The goal is a crystal with a volume per atom of 17.9 Å³, within 0.4 Å³, from a pool of 16 crystals that contain hafnium. Calculations with HSE06, run in the unnamed plane-wave code, check the candidates one by one. The mean atomic mass of every candidate is already known and listed below.

| candidate | structure | mean atomic mass (u) |
|---|---|---|
| SrHfO3 | R-3c | 63 |
| HfTi3Ge2 | I4mm | 78 |
| Hf2GeN4 | I-42d | 69 |
| Hf2Nb4C3 | C2/m | 85 |
| Hf3VN4 | Pmmm | 80 |
| Hf2Co4SiGe3 | Amm2 | 84 |
| HfTiC2 | R-3m | 63 |
| ZrHfAl4 | F-43m | 63 |
| Hf4CN3 | I4/mmm | 96 |
| MgHfN2 | I4_1/amd | 58 |
| HfV3N4 | I4/mmm | 48 |
| HfZnCu2S4 | I-42m | 62 |
| HfNiSi2 | Pmn2_1 | 73 |
| Ba2HfSe2S2 | I4/mmm | 96 |
| HfSiO4 | I4_1/amd | 45 |
| Hf2InC | R3m | 121 |

Earlier results for crystals that contain hafnium show that those with a higher mean atomic mass mostly have a larger volume per atom. This guides the choice of the next candidate.

1. Calculated first, HfV3N4 yields a volume per atom of 9.3 Å³.
2. The result lies below the target. We move to a crystal with a higher mean atomic mass, Hf2Co4SiGe3 (84 u), and get 13.8 Å³.
3. A straight line through the last two results puts the target at a mean atomic mass of about 117 u. Of the crystals left, Hf2InC comes nearest, at 121 u, and gives 17.7 Å³.

That matches the target of 17.9 Å³ within the tolerance, so the search ends with this crystal.